We look for a crystal with a formation energy of -0.7367 eV/atom, give or take 0.0500 eV/atom, among 14 crystals of space group C2/m that contain arsenic. Each candidate is calculated in turn with r2SCAN in the unnamed code. For every candidate we already know the mean atomic mass, as listed below.

```
candidate      mean atomic mass (u)
Bi4AsIO4                     110.17
NbAs2                         80.92
Cd2As2O7                      44.24
Co2As2O7                      34.52
Sr2CaMgCu4As4                 66.12
Ti5SnAs6                      67.30
MgAs2O6                       30.02
Ta2Nb3As5                    101.52
MoAs2                         81.93
GaInAs2                       83.60
Sc6As2S                       50.18
Mg2As2O7                      28.22
TaAsP                         95.62
SrCaCd4As4                    87.70
```

To choose among the candidates, we relied on a trend seen in earlier results for crystals of space group C2/m that contain arsenic: a higher mean atomic mass mostly comes with a higher formation energy.

First we calculate MoAs2 and obtain -0.2768 eV/atom. Too high, so we move to a lower mean atomic mass. The candidate Sr2CaMgCu4As4 has 66.12 u and gives -0.8016 eV/atom. A straight-line estimate through the latest two results gives a mean atomic mass of about 68.08 u. Of the candidates not yet calculated, Ti5SnAs6 lies nearest, at 67.30 u, and yields -0.7526 eV/atom. This crystal therefore meets the requirement, which completes the search after three runs.